Which of 12 crystals that contain germanium has a maximum zone-centre phonon frequency without LO shift of 856.95 cm⁻¹, within 30.00 cm⁻¹? The maximum zone-centre phonon frequency without LO shift is calculated for one candidate at a time with PET-OMAD-S+D3(BJ) in UPET. For each candidate, the volume per atom is already known from previous calculations:

```
candidate          volume per atom (Å³)
ZnGeN2 (R3m)                       11.3
ZnGeAs2 (I-42d)                    21.7
Hf2GeN4 (P2_1/m)                   14.2
GeSn2N4 (P2_1/m)                   14.9
Si4GeC5 (R3m)                      10.5
OsGe (P2_13)                       14.0
Si3Ge3N8 (R-3m)                     8.9
TiSiGeN4 (Pm)                      11.8
Si2GeSn3N8 (Pm)                    13.1
ZnGeP2 (I-42d)                     19.1
In4GeP2Te (I-42m)                  27.7
Zn2SiGeSb4 (I-4)                   26.6
```

For crystals that contain germanium, previous calculations show a trend: as the volume per atom rises, the maximum zone-centre phonon frequency without LO shift mostly falls. A larger volume per atom therefore suggests a lower maximum zone-centre phonon frequency without LO shift.

The calculation for ZnGeP2, the first candidate, gives 399.89 cm⁻¹. The last value is too low. A smaller volume per atom points to Si3Ge3N8, at 8.9 Å³, which gives 922.90 cm⁻¹. A straight line through the last two results puts the target at a volume per atom of about 10.2 Å³. Of the remaining candidates, Si4GeC5 comes nearest, with 10.5 Å³, and it gives 909.23 cm⁻¹. Based on a straight line through the last two values, the target lies at a volume per atom of approximately 16.6 Å³. The closest candidate not yet calculated is GeSn2N4, at 14.9 Å³, and its result is 843.23 cm⁻¹. With a value this close to the target of 856.95 cm⁻¹, this crystal is the answer, found after four runs.